Looking for a target density among crystals of three elements

Which of these 10 crystals of three elements reaches a density of 10.1 g/cm³ (within 0.3 g/cm³)? We check one candidate after another with PBE calculations in VASP 6.6.1. The mean atomic mass is already known for every candidate, as listed below.

```
candidate            mean atomic mass (u)
TaNbC2 (P-4m2)                      74.47
MnHgTe2 (R3m)                      127.68
Fe6PtGe (P4/mmm)                    75.35
MnCdS2 (P3m1)                       57.87
GaPt5P (P4/mmm)                    153.73
ZrCoSi2 (Pmn2_1)                    51.58
CuPd2Sn (P3m1)                      98.77
LuCrO3 (R-3c)                       54.99
Ti3V2Ge3 (P6_3/mcm)                 57.92
ZrTa4C5 (C2/m)                      87.51
```

In earlier results for crystals of three elements, the crystals with a higher density were mostly the ones with a higher mean atomic mass, so we use the mean atomic mass to guide the search. We start with TaNbC2, which gives 8.8 g/cm³. That is too low, so we pick a crystal with a higher mean atomic mass next: ZrTa4C5, whose mean atomic mass is 87.51 u. It gives 12.6 g/cm³. Drawing a straight line through the last two points, the target should be near a mean atomic mass of 78.93 u. We take Fe6PtGe (75.35 u), the nearest one left, and get 10.0 g/cm³. So this crystal matches within the tolerance, and the search stops here.